# Finding the share of C replaced by Si that gives CN (Pnnm) a chosen lattice parameter b

The task is to find the share of C replaced by Si at which CN (Pnnm) has a lattice parameter b of 5.80 Å, to within 0.09 Å. The calculations use r2SCAN+D3(BJ) in the unnamed plane-wave code. Only the following settings are available for runs: 0, 25, 50, 75 and 100 %.

A first calculation at 50 % yields 6.10 Å. This is too high, and one run cannot tell us which way to go. A second run at 25 % gives 5.77 Å. Since this is within the tolerance, the search is finished after two runs. If we interpolate between the runs, we find that 5.80 Å itself would be reached near 27.3 %.